**Setting the volume per atom of SnPbI2Br2 (Pm) by varying the biaxial strain in the (001) plane**

The volume per atom of SnPbI2Br2 (Pm) depends on the biaxial strain in the (001) plane. Runs with rev-vdW-DF2 in Quantum ESPRESSO are used to find where it comes to 38.556 Å³, within 0.040 Å³. Runs can only be done at 0, +0.8, +1.6 and +2.4 %. Nothing in between is available.

The search begins at 0 %, with a result of 38.244 Å³. We know that stretching a crystal usually gives it more volume. With the value so far too low, the next setting to try is +1.6 %. It gives 38.769 Å³. Joining the last two results by a straight line gives about +0.95 % for the target. At +0.8 %, the nearest setting, the result is 38.534 Å³. The target of 38.556 Å³ is met within the tolerance, and the search finishes after three runs.